**Matching a wanted effective hole mass within crystals of four elements**

We seek a crystal among 11 crystals of four elements with an effective hole mass of 0.405 mₑ, within 0.060 mₑ. The effective hole mass is computed for one candidate at a time. The calculations use PBE in the unnamed plane-wave code. The minimum direct gap of every candidate is known from earlier calculations. It is shown below.

| candidate | structure | minimum direct gap (eV) |
|---|---|---|
| ZrGe3Sn2O9 | P-3m1 | 2.289 |
| Cs2NaPb3I9 | P-3m1 | 1.521 |
| MgBe3Te2S2 | R3m | 1.765 |
| Li4CuAgSb2 | R3m | 0.384 |
| Ca2Zn3Te3Se2 | R3m | 0.593 |
| Zn3HgSeS3 | P3m1 | 0.744 |
| Sc4Se2SO3 | C2 | 1.214 |
| YScGaN3 | Imm2 | 1.651 |
| Zr2TiPb3O9 | Amm2 | 2.925 |
| Si4GePbN8 | Pm | 1.560 |
| Sc4AlGaN6 | C2/m | 0.981 |

Earlier results for crystals of four elements show a pattern. Those with a larger minimum direct gap mostly have a larger effective hole mass. This guides the choice.

The search begins with Sc4Se2SO3. It gives 0.622 mₑ. This is too high. So a crystal with a smaller minimum direct gap comes next. That is Sc4AlGaN6, with a minimum direct gap of 0.981 eV. It gives 0.540 mₑ. A linear estimate asks for a minimum direct gap of about 0.597 eV. Of the remaining crystals, Ca2Zn3Te3Se2 is nearest, with 0.593 eV. This gives 0.381 mₑ. The result meets 0.405 mₑ. So this crystal is the answer.